# Which of the crystals that contain gallium comes closest to the target formation energy

We have been working through 12 crystals that contain gallium to find one with a formation energy of −0.503 eV/atom, within 0.050 eV/atom, by calculating the formation energy of each candidate in turn with PBE in Quantum ESPRESSO.

Below, each candidate appears with its mean atomic mass, which was available from the outset.

```
candidate       structure  mean atomic mass (u)
V3Ga                 Cmmm                    56
AlGaS3                R-3                    39
AlGa3Au2P6             Cm                    68
Al2Ga2InAs5            Cm                    68
Ga2Sb2AsN3             Cm                    62
AlGaTlP3             Imm2                    66
AlGa4P5               I-4                    46
AlGa2In3Cu6O12      P-31m                    45
Sc3Ga2InN6             R3                    39
Al5GaN6              P31m                    24
Ga2In3P5             Imm2                    64
MnGa               P4/mmm                    62
```

For crystals that contain gallium, previous results indicate that the formation energy tends to be higher where the mean atomic mass is higher, and the choice of the next candidate followed this trend. Our starting point was AlGa3Au2P6, for which the calculation gave −0.198 eV/atom. With the value above the target, we moved to V3Ga, whose mean atomic mass of 56 u is lower, and found −0.083 eV/atom. With V3Ga, the result moved away from the target instead of toward it, a reminder that the mean atomic mass does not decide everything. The search continued. With the value above the target, we moved to AlGa2In3Cu6O12, whose mean atomic mass of 45 u is lower, and found −1.275 eV/atom. As that fell short of the target, AlGa4P5 followed, a crystal with a higher mean atomic mass (46 u), and it gave −0.470 eV/atom. With this result the sought crystal had been found, and no further candidates were examined.